## Number of layers and the minimum direct gap of SnSeS (P3m1)

The task is to find the number of layers at which the minimum direct gap of SnSeS (P3m1) reaches 1.679 eV, within 0.020 eV. HSE06@PBE calculations in GPAW provide the answer. The crystal structures come from an earlier relaxation with PBE+D3(BJ). The available runs cover 1, 2, 3 and 4 layers and no settings in between.

We start at 1 layer and obtain 2.118 eV. The search opens at the extreme end of the range, and the result there is too high. That leaves settings on one side only. We run 2 layers next and obtain 1.859 eV. The step helps but does not reach the target. The next run, at 3 layers, gives 1.755 eV. We need to go further in the same direction and run 4 layers, which returns 1.683 eV. That result meets the tolerance, and the search ends after four runs.